For CsPbBr3 (cubic perovskite), we search for the biaxial strain in the (001) plane that gives a volume per atom of 38.2 Å³ within 0.1 Å³. The runs use LDA in VASP 6.6.1. Calculations are available only at -0.75, 0, +0.75 and +1.5 %.

The first run, at 0 %, gives 38.7 Å³. The value so far is too high. Since stretching a crystal usually gives it more volume, the next run uses -0.75 %. It gives 38.2 Å³. This is within the tolerance of the target, so the search stops.